### Choosing the biaxial strain in the (0001) plane that gives CaMg2Sb2 (P-3m1) its target band gap

The band gap of CaMg2Sb2 (P-3m1) is to be brought to 0.584 eV, within 0.008 eV, by choosing the biaxial strain in the (0001) plane. Each run is a PBEsol calculation in Quantum ESPRESSO. Only -0.5, 0, +0.5 and +1 % may be used as settings for the runs.

Run 1 at 0 %: 0.694 eV.

The value is above the target. With a single run the direction is unknown, so we try -0.5 %, which gives 0.750 eV.

A straight line through the last two runs reaches the target at about +0.98 %. The nearest available setting is +1 %, which gives 0.588 eV.

This falls within the tolerance, which ends the search.